The aim is the pressure at which AlB7N8 (P-6m2) has a lattice parameter a of 2.5951 Å (tolerance 0.0008 Å). Runs were done with PBE+D3(BJ) in VASP 6.6.1. There are no runs outside 0, 1.5, 3 and 6 GPa, so intermediate settings cannot be checked.

First run, at 0 GPa: 2.6105 Å. Current result: too high. Pressure usually shortens the lattice parameters, so the correction points one way, and 1.5 GPa is the next run. It gives 2.6061 Å.

A straight line through the last two runs hits the target at about 5.3 GPa. The nearest available setting is 6 GPa, which gives 2.5950 Å. The target was 2.5951 Å, and this result is within the tolerance, which ends the search.